I looked for the pressure at which Ca2ZrTiO6 (P4/mmm) has a band gap of 1.75 eV, allowing 0.01 eV either way, and used RPBE in GPAW 26.7.0 for every run. Before these calculations, the crystal structures were relaxed with PBE. Runs can be done at 0, 3, 6 and 9 GPa and at no other setting.

I started at 0 GPa, which gave 1.70 eV. My first run used a setting at one end of the available range, and its value was already too low. That left only the settings on one side, so I ran 6 GPa next, which gave 1.81 eV.

Following a straight line through the last two runs leads to about 2.7 GPa. The nearest available setting, 3 GPa, gave 1.76 eV. Since this lies within the tolerance, no further runs were needed. The search took three runs in total.